## On the Debye temperature of crystals of space group I4/m that contain nitrogen and the search for a target value

To identify which of 10 crystals of space group I4/m that contain nitrogen has a Debye temperature of 876 K within 9 K, we compute the Debye temperature of individual candidates sequentially with PET-OMat-S in UPET.

Known values of mean atomic mass for the candidates are given below.

```json
[
  {"candidate": "V5CN4", "mean atomic mass (u)": 32.27},
  {"candidate": "Zr4HfN5", "mean atomic mass (u)": 61.34},
  {"candidate": "LuSc4N5", "mean atomic mass (u)": 42.48},
  {"candidate": "HfTi4N5", "mean atomic mass (u)": 44.00},
  {"candidate": "Ti4NbN5", "mean atomic mass (u)": 35.44},
  {"candidate": "Nb5CN4", "mean atomic mass (u)": 53.26},
  {"candidate": "Hf5CN4", "mean atomic mass (u)": 96.05},
  {"candidate": "Sc4AlN5", "mean atomic mass (u)": 27.68},
  {"candidate": "Zr5CN4", "mean atomic mass (u)": 52.42},
  {"candidate": "Sc4InN5", "mean atomic mass (u)": 36.47}
]
```

As earlier results for crystals of space group I4/m that contain nitrogen show, candidates whose mean atomic mass is higher usually have a Debye temperature that is lower. The search is steered by this trend.

The first candidate is Zr4HfN5, with a calculated Debye temperature of 567 K. With the result too low, Sc4AlN5 is selected for its lower mean atomic mass (27.68 u). Its calculated value is 876 K. Its result meets the target of 876 K, so this is the crystal that was looked for.